To find which of 10 crystals that contain platinum reaches a maximum atomic spin moment of 0.791 μB within 0.100 μB, the maximum atomic spin moment is calculated for one candidate after another with PBEsol in SIESTA. Geometries were taken from a prior relaxation with PBE.

The table lists the density of states near the Fermi level of every candidate, taken from earlier calculations.

| candidate | structure | DOS within 0.2 eV of the Fermi level (states/eV per atom) |
|---|---|---|
| MnPtSb | half-Heusler | 0.310 |
| Ni3Pt2 | C2/m | 1.549 |
| NiPdPt2 | Pmmm | 1.644 |
| FeNi2Pt | C2/m | 1.284 |
| MnFeNi5Pt | Pmmm | 0.711 |
| FeCo3Ni3Pt | P4mm | 1.131 |
| MnNi2Pt | Pmm2 | 0.961 |
| NiCuAuPt | Pmm2 | 1.091 |
| CoNi2Pt | R3m | 1.312 |
| AlFeNiPt | F-43m | 1.015 |

The choice follows a trend seen in earlier results for crystals that contain platinum: where the density of states near the Fermi level is higher, the maximum atomic spin moment is mostly smaller. Starting with FeCo3Ni3Pt gives a maximum atomic spin moment of 2.779 μB. To bring the value down, Ni3Pt2 is taken next, with a higher density of states near the Fermi level of 1.549 states/eV per atom. It gives 0.764 μB. With 0.764 μB, Ni3Pt2 meets the target after two runs.